**Crystals that contain aluminium selected by minimum optical phonon frequency**

Among 9 crystals that contain aluminium, one with a minimum optical phonon frequency of 85.0 cm⁻¹ within 2.0 cm⁻¹ is sought. Candidates are calculated one after another using PET-OMat-S in UPET. The table below lists the bulk modulus of each candidate, taken from earlier calculations.

| candidate | bulk modulus (GPa) |
|---|---|
| Al2SbAs (C222) | 57.41 |
| CrAl8Mo (C2/m) | 110.43 |
| TiAl5AgMo (P4/mmm) | 118.70 |
| AlGa5N6 (Pm) | 170.47 |
| Na2Al2SiPb (P4mm) | 30.71 |
| Mn6AlAuC2 (P4/mmm) | 148.57 |
| AlGaRu2 (Heusler) | 197.69 |
| Al4AsP3 (Cm) | 77.88 |
| GaAlP2 (P3m1) | 79.32 |

Earlier results for crystals that contain aluminium show that those with a higher bulk modulus mostly have a higher minimum optical phonon frequency. This trend guides the choice of candidates.

The first candidate is AlGa5N6, with a minimum optical phonon frequency of 122.5 cm⁻¹. A result above the target calls for a crystal with a lower bulk modulus. The next candidate, GaAlP2 (79.32 GPa), gives 87.5 cm⁻¹. Joining the two latest results by a straight line gives a bulk modulus of roughly 72.81 GPa for the target. Among those left, Al4AsP3 (77.88 GPa) is nearest, and its result is 85.9 cm⁻¹. This crystal thus meets the target of 85.0 cm⁻¹ within the tolerance and ends the search after three runs.